At which biaxial strain in the (100) plane does the mean nearest-neighbour distance of GeO2 (rutile) reach 1.889 Å, within 0.002 Å? Calculations with PBEsol in GPAW answer this. No setting other than -3.6, -2.4, -1.2 and 0 % can be run.

The run at -3.6 % comes first and gives 1.859 Å. Because stretching a crystal usually moves its atoms apart, a result that is too low points to -2.4 %. That run gives 1.869 Å. A straight line through the last two runs reaches the target near 0.0 %. The nearest available setting, 0 %, gives 1.890 Å. The result is within tolerance, which ends the search after three runs.